# Finding the right strain along [0001] under uniaxial stress for a chosen density in BiFeO3 (R3c)

The task is to find the strain along [0001] under uniaxial stress at which BiFeO3 (R3c) has a density of 8.13 g/cm³, within 0.01 g/cm³, using rSCAN calculations in VASP. Not every setting is open to calculation. Runs can be carried out at 0, +1, +2 and +3 % only.

At 0 %, the starting point, the result is 8.25 g/cm³.
It is well established that stretching a crystal usually lowers its density. Given that the current value is too high, +2 % is the natural next choice, and it yields 8.13 g/cm³.
That is within the tolerance, so the search ends after two runs.